This section asks one question. What pressure gives YSc2InN4 (P4mm) a lattice parameter a of 3.3021 Å, within 0.0020 Å? Runs with MACE-MPA-0 in MACE settle it. Only the settings 0, 2.5, 5 and 7.5 GPa are available for runs.

First, a run at 0 GPa. It gives 3.3159 Å.

The value so far is too high. It is known that pressure usually shortens the lattice parameters. The next run therefore used 2.5 GPa and gave 3.3019 Å. This is within the tolerance, and the search ends.